At which biaxial strain in the (010) plane does the density of YSc4GaN6 (Cmmm) come to 5.091 g/cm³, within 0.010 g/cm³? We answer this with r2SCAN calculations in the unnamed code. Runs are available at -1.6, -0.8, 0, +0.8 and +1.6 % and at no other setting.

Our first run uses 0 % and returns 4.985 g/cm³. With the value too low, the study turns to the side that the physics favours, because stretching a crystal usually lowers its density. It runs −1.6 % and obtains 5.093 g/cm³.

The value is close enough to the target, so the search concludes after two runs. Interpolating between the runs, we expect exactly 5.091 g/cm³ at about −1.570 %.